Which biaxial strain in the (0001) plane gives CdI2 (P-3m1) a maximum zone-centre phonon frequency without LO shift of 142.2 cm⁻¹? We accept any result within 1.0 cm⁻¹. To find out, we run PBE+D3(BJ) calculations in VASP 6.6.1. Keep in mind that only a few settings are available. They are -3, -1.5, 0, +1.5 and +3 %.

The first run is at +3 %. It gives 136.8 cm⁻¹. A result that is too low at the outermost setting leaves only one direction open. The subsequent run therefore used 0 %, for which the value was 147.7 cm⁻¹. From the last two runs, a linear estimate gives about +1.5 %. The nearest available setting is +1.5 %. It yields 142.2 cm⁻¹. This value lies within the tolerance. The search ends after three runs.

The next table repeats each run from the steps above. The rows follow the order of the runs.

```
strain (%)  max. phonon at Γ, no LO shift (cm⁻¹)
3                                          136.8
0                                          147.7
1.5                                        142.2
```